Which of 11 crystals of space group Cmc2_1 has a band gap of 1.85 eV, within 0.10 eV? Candidates were calculated one at a time with PW91 in GPAW. Before these calculations, the structures had been relaxed with PBEsol. Known values of the mean atomic mass for the candidates were as follows:

```
candidate  mean atomic mass (u)
Al3Sb2P                   59.24
Al3As2P                   43.63
Na2FeO3                   24.97
Ga2InN3                   49.38
GePb3C2                  119.71
AlGaInN3                  42.26
Al3PN2                    23.32
Ti2N2O                    27.95
Cs2S3                     72.40
Ge2N2O                    37.85
GeSn3C2                   75.46
```

Among crystals of space group Cmc2_1, earlier results had shown that the band gap was mostly smaller where the mean atomic mass was higher. The candidates were picked with this in mind.

1. For Ge2N2O, the first candidate, the band gap came out as 2.85 eV.
2. The value was above the target. A higher mean atomic mass was needed, and Cs2S3, at 72.40 u, gave 1.38 eV.
3. Drawing a straight line through the last two results gave a mean atomic mass of about 61.35 u. Al3Sb2P, at 59.24 u, was closest among those left and gave 1.38 eV.
4. Too low, so the search moved to a lower mean atomic mass, choosing Al3As2P at 43.63 u. It gave 1.85 eV.

This crystal met the target within the tolerance, so the search ended here.